# Matching a required density of states near the Fermi level within a set of films that contain titanium

From 12 films that contain titanium, a crystal is to be identified whose density of states near the Fermi level is 0.49 states/eV per atom, within 0.02 states/eV per atom. The density of states near the Fermi level is obtained one candidate at a time from r2SCAN+D3(BJ)-ATM calculations in the unnamed code.

Earlier calculations provide the mean nearest-neighbour distance for every candidate, as shown below.

| candidate | crystal structure | film | mean nearest-neighbour distance (Å) |
|---|---|---|---|
| TiWSi2Ge2(110) | F222 | 4.1 Å | 2.463 |
| TiAl2(100) | Cmmm | 7.8 Å | 2.735 |
| TiIrO4(100) | Cmmm | 6.4 Å | 1.893 |
| Ti3MoSi2C6(100) | C2 | 4.8 Å | 1.863 |
| Ti2CN(11-20) | R-3m | 9.0 Å | 2.049 |
| ZrTiC2(110) | P4/mmm | 11.4 Å | 2.203 |
| TiGe2(100) | Fddd | 3.7 Å | 2.517 |
| LaTiO3(100) | Pnma | 11.2 Å | 2.046 |
| Ti4O5(100) | I4/m | 9.9 Å | 1.985 |
| HfTiN2(001) | Pmmn | 15.8 Å | 2.164 |
| TiAl2Ag(110) | P4/mmm | 6.1 Å | 2.764 |
| HfTiSi3Ge(100) | C2 | 4.3 Å | 2.475 |

The choice is guided by earlier results for films that contain titanium: where the mean nearest-neighbour distance is larger, the density of states near the Fermi level is mostly higher as well. Starting with Ti3MoSi2C6(100), the calculated density of states near the Fermi level is 0.27 states/eV per atom. The value is too low. Taking ZrTiC2(110) next, whose mean nearest-neighbour distance is 2.203 Å and thus larger, gives 0.19 states/eV per atom. Against the rule of thumb, the result for ZrTiC2(110) lies further from the target. Evidently the mean nearest-neighbour distance does not account for everything, and the search goes on. To raise the result, the search moves to a larger mean nearest-neighbour distance: TiAl2(100), with 2.735 Å, gives 0.66 states/eV per atom. The last two results suggest, by a linear estimate, a mean nearest-neighbour distance of about 2.543 Å. TiGe2(100) is closest among those left, at 2.517 Å. It yields 0.60 states/eV per atom. As the value exceeds the target, the next candidate should have a smaller mean nearest-neighbour distance. This is TiWSi2Ge2(110), at 2.463 Å, which gives 0.46 states/eV per atom. Since the value is too low, a candidate with a larger mean nearest-neighbour distance is chosen, namely HfTiSi3Ge(100) (2.475 Å). The calculation gives 0.47 states/eV per atom. This lies within the tolerance, and the crystal is accordingly the one sought.